# Looking through crystals of three elements for a set formation energy

The task is to find, among 9 crystals of three elements, one with a formation energy of -0.766 eV/atom, give or take 0.080 eV/atom. Each candidate is calculated in turn with WC in SIESTA. Previous work has computed the mean nearest-neighbour distance for each candidate. The table collects these values.

```
candidate  structure  mean nearest-neighbour distance (Å)
In4CuAu       P4/mmm                                2.763
Si5Ge2C3        P3m1                                2.102
GaSb2P3        P-6m2                                2.625
MgZn2Se3       I-4m2                                2.489
TiWGe2          Pmm2                                2.661
NbReSi         P-62m                                2.533
HfNbN2          Imma                                2.218
NbWMo2          P2/m                                2.744
W3MoO12         Pmm2                                1.828
```

Past calculations on crystals of three elements point to a trend. A larger mean nearest-neighbour distance mostly comes with a higher formation energy. This guides the choice of candidates.

First up is NbReSi, with a result of -0.549 eV/atom.

That is too high, so the next candidate should have a smaller mean nearest-neighbour distance. The choice is HfNbN2, whose mean nearest-neighbour distance is 2.218 Å. It gives -1.778 eV/atom.

A linear estimate from the last two results points to a mean nearest-neighbour distance near 2.477 Å. The closest remaining candidate is MgZn2Se3, with 2.489 Å. Its result is -0.818 eV/atom.

This crystal is the one the search was looking for.